Target density for Sr2TiNbO6 (P4/mmm): scan of biaxial strain in the (001) plane

The density of Sr2TiNbO6 (P4/mmm) is to reach 5.363 g/cm³ within 0.005 g/cm³. The biaxial strain in the (001) plane needed is found by calculations with SevenNet-l3i5 in SevenNet. The available settings are limited to -1.5, -1, -0.5 and 0 %.

At 0 %: 5.255 g/cm³. Current value: too low. Because stretching a crystal usually lowers its density, the search moves to -0.5 % and obtains 5.291 g/cm³. A straight line through the last two runs reaches the target at about -1.50 %. The nearest available setting, -1.5 %, gives 5.364 g/cm³. The search is complete after three runs, as this result lies within tolerance.